Which of 13 crystals of space group Pmm2 reaches a minimum optical phonon frequency of 63 cm⁻¹? A deviation of up to 3 cm⁻¹ is accepted. The candidates are calculated one after the other, using r2SCAN in GPAW. For each candidate, the volume per atom was calculated earlier. The table below collects these values.

```
candidate,volume per atom (Å³)
MgCdTeSe,30.77
Zn3HgTe2Se2,27.01
ZnGeCS,15.56
SiGe,21.47
MgZnTeSe,27.59
TaNb3Bi2As2,20.29
CdGeCS,17.83
Si3Ge5,21.80
MgHgTeSe,31.18
ScCuTeS,21.71
Si3Ge4Sn,23.03
SiGe7,22.53
MgMnTeSe,29.23
```

For crystals of space group Pmm2, earlier results link the volume per atom to the minimum optical phonon frequency. A larger volume per atom mostly means a lower minimum optical phonon frequency. Candidates are chosen accordingly.

The search starts with Si3Ge4Sn. The calculated minimum optical phonon frequency is 67 cm⁻¹.

Since the value is too high, MgZnTeSe follows. Its volume per atom of 27.59 Å³ is larger. The calculation gives 63 cm⁻¹.

Its value meets the target of 63 cm⁻¹ within the tolerance. The search stops with this crystal.